### Searching crystals that contain oxygen for a given band gap

The question is which of 8 crystals that contain oxygen has a band gap of 11.55 eV, within 0.10 eV. To answer it, the band gap is calculated with Hartree–Fock in the unnamed code, one candidate after the other. The candidates and their known values of the mean atomic mass are given below.

| candidate | mean atomic mass (u) |
|---|---|
| LaAlO3 (cubic perovskite) | 43 |
| BaSnO3 (cubic perovskite) | 61 |
| ZnAl2O4 (spinel) | 26 |
| BaZrO3 (cubic perovskite) | 55 |
| BeO (wurtzite) | 13 |
| K2O (antifluorite) | 31 |
| Li2O (antifluorite) | 10 |
| MgO2H2 (P-3m1) | 12 |

Earlier results for crystals that contain oxygen show that those with a higher mean atomic mass mostly have a smaller band gap. This guides the choice of candidates. We start with BeO, which gives 19.19 eV. This is too high, so a crystal with a higher mean atomic mass is tried next: BaSnO3, whose mean atomic mass is 61 u. It gives 11.53 eV. This crystal is the one that was looked for, and the search ends here.